We sought which of 9 point defects in crystals that contain oxygen has a defect formation energy of 6.26 eV, within 0.10 eV, calculating the defect formation energy one candidate at a time with AM05 in SIESTA 5.4.2. The maximum shift of a host atom of each candidate is known from earlier calculations and is listed in the following table.

| candidate | crystal structure | defect | max. shift of a host atom (Å) |
|---|---|---|---|
| SnO2 | I-42d | Sn vacancy, cell of 23 atoms | 0.807 |
| ZrHf3O8 | Pmmm | Zr-on-Hf antisite (site 3 of 3), cell of 24 atoms | 0.014 |
| BaPbSO6 | F-43m | S vacancy, cell of 35 atoms | 0.502 |
| TiSiO4 | P2 | Ti vacancy (site 2 of 3), cell of 35 atoms | 1.037 |
| K2PO3F | Pnma | K vacancy (8-fold site), cell of 27 atoms | 0.255 |
| BaSnO3 | P4/mmm | O vacancy (site 1 of 2), −3% biaxial strain in the (001) plane, cell of 29 atoms | 0.345 |
| ZrSi3O8 | Cmmm | O vacancy (next to 3 Si), cell of 23 atoms | 0.142 |
| Li6BrClO2 | P4/mmm | O vacancy, cell of 29 atoms | 0.090 |
| ZrTiPb2O6 | Pmm2 | O vacancy (next to 2 Ti), cell of 29 atoms | 0.241 |

Earlier results for point defects in crystals that contain oxygen show that those with a larger maximum shift of a host atom mostly have a higher defect formation energy. This guides the choice among the candidates.

1. Calculated first, the Zr-on-Hf antisite in ZrHf3O8 has a defect formation energy of 0.33 eV.
2. Being too low, this led us to a candidate with a larger maximum shift of a host atom, namely the O vacancy in BaSnO3 (0.345 Å), for which the calculation gives 3.19 eV.
3. On a linear estimate, the target should be met at a maximum shift of a host atom near 0.700 Å. The Sn vacancy in SnO2, with a maximum shift of a host atom of 0.807 Å, is the nearest of the remaining crystals and gives 6.33 eV.

This matches the target of 6.26 eV within the tolerance, so this crystal is the one in question.